**Screening of crystals that contain potassium for a set refractive index**

Among 9 crystals that contain potassium, a crystal with a refractive index of 1.752, within 0.020, is sought. Each refractive index comes from a PBEsol calculation in Quantum ESPRESSO 7.5, done one candidate after another.

Earlier calculations give the band gap for each candidate, as listed below.

```
candidate,structure,band gap (eV)
K4BrCl3,Im-3m,4.672
KBaZrNbO6,F-43m,2.297
Rb3KF4,Pm-3m,5.643
KIO3,R3m,2.140
KBrO3,R3m,3.457
K2PtH4,I4/mmm,2.604
KClO3,R3m,4.984
K2NaAlF6,Fm-3m,7.002
K4Cl3F,Pm-3m,4.909
```

Earlier results for crystals that contain potassium show that those with a larger band gap mostly have a lower refractive index, and this guides the choice.

1. The search begins with Rb3KF4, which gives 1.454.
2. Too low. Next comes KBrO3, whose band gap is smaller at 3.457 eV, and it gives 1.747.

That value lies within the tolerance, and the search among crystals ends here after two runs.